Task: find which of 9 crystals of 5 elements has a density of 7.0 g/cm³, within 0.2 g/cm³. The density is calculated for one candidate at a time, with PBE in Quantum ESPRESSO.

For every candidate, the mean atomic mass is known in advance. It is given below.

| candidate | structure | mean atomic mass (u) |
|---|---|---|
| Na2ZrAlBO6 | R3m | 24.6 |
| LiLaHf3PbO9 | P3m1 | 68.8 |
| Li2Cu4BiAsO8 | P4mm | 42.5 |
| BaSrZn2N2F2 | P2_1/m | 52.7 |
| BaSrZrTiO6 | Pm | 46.0 |
| BaZrHfSnO6 | R3m | 62.2 |
| BaNa2MgP2O8 | P-3 | 28.4 |
| Cs2HgPdI3Cl3 | Fmm2 | 106.0 |
| Hf2TiSnPb4O12 | Imm2 | 77.2 |

In earlier results for crystals of 5 elements, mean atomic mass and density mostly rise together. A higher mean atomic mass points to a higher density. The next candidate is picked on that basis.

1. First candidate: Na2ZrAlBO6. Its density is 3.1 g/cm³.
2. Too low, so we look for a higher mean atomic mass. Hf2TiSnPb4O12 has 77.2 u. It gives 9.0 g/cm³.
3. Linear estimate from the last two results: mean atomic mass near 59.4 u. Closest remaining candidate: BaZrHfSnO6, at 62.2 u. Result: 6.9 g/cm³.

This is the crystal in question, and the search is done.